Calculations with r2SCAN in VASP determine at which biaxial strain in the (010) plane the volume per atom of TiSiGe (P2/c) reaches 14.16 Å³ within 0.05 Å³. Runs exist for -4.5, -3, -1.5 and 0 % and for no other setting.

A first run at 0 % gives 14.90 Å³. −1.5 % is chosen next because the value is too high and stretching a crystal usually gives it more volume. It gives 14.53 Å³. A linear estimate from the last two runs puts the target at about −3.0 %. The nearest setting available is −3 %, which gives 14.16 Å³. This is within tolerance of the target, and the search ends.